The biaxial strain in the (0001) plane at which PdS (NiAs type) reaches a chosen volume per atom

For PdS (NiAs type), the aim was to find the biaxial strain in the (0001) plane at which the volume per atom reaches 16.043 Å³, to within 0.030 Å³. The calculations were made with PBEsol in VASP 6.6.1. Please keep in mind that the runs are restricted to -2, -1, 0, +1 and +2 %.

The calculation at −1 %, the first of the series, gave 15.595 Å³. With the result too low, I relied on the fact that stretching a crystal usually gives it more volume. That points towards 0 %, which gave 15.730 Å³.

On a straight line through the two latest runs, the target falls at about +2.3 %. The run at +2 %, the closest available, gave 16.038 Å³. With this result the target is met within the tolerance, after three runs.